We are looking for a crystal among 9 crystals of three elements whose isotopically pure lattice thermal conductivity at 300 K is 20 W/(m K) to within 2 W/(m K). The isotopically pure lattice thermal conductivity at 300 K is calculated for one candidate after another, using r2SCAN in VASP.

Earlier calculations already give the transverse speed of sound of each candidate, as listed in the following table.

```
candidate  structure  transverse speed of sound (km/s)
Cd2TeSe        P-4m2                             1.612
Ga4SbAs3       P-43m                             2.841
InAlSb2          R3m                             2.336
GaAlN2          P3m1                             5.062
Mg2SeS          P3m1                             2.657
K3TeF          Pm-3m                             2.289
In4AsP3        P-43m                             2.594
GaAlAs2        P-4m2                             3.220
Ti2N2O        I4/mmm                             3.761
```

Among crystals of three elements, earlier results show that the isotopically pure lattice thermal conductivity at 300 K is mostly higher when the transverse speed of sound is higher. This guided which candidate we tried.

Our first choice is K3TeF, with a calculated isotopically pure lattice thermal conductivity at 300 K of 1 W/(m K).

We need to bring the value up, so the next crystal should have a higher transverse speed of sound. We pick Mg2SeS (2.657 km/s) and get 21 W/(m K).

This crystal fulfils the target of 20 W/(m K). It is the one we were looking for, found after two runs.